The question is which biaxial strain in the (110) plane gives ZrGeO4 (I4_1/a) a band gap of 3.77 eV, within 0.01 eV. It was answered by calculations with PBE+rVV10L in VASP. Be aware that the structures were not relaxed with the same method. The relaxation was done earlier with PBEsol. Bear in mind that we can only look at -1.2, 0, +1.2 and +2.4 %, since those are the settings for which runs can be done here.

A first calculation at 0 % yields 3.98 eV. Too high so far, and one point is not enough to choose a direction. The second run, at +1.2 %, gives 3.88 eV. From the last two runs, a linear estimate places the target at about +2.5 %. At +2.4 %, the closest available setting, the result is 3.77 eV. That meets the target within the tolerance, which ends the search after three runs.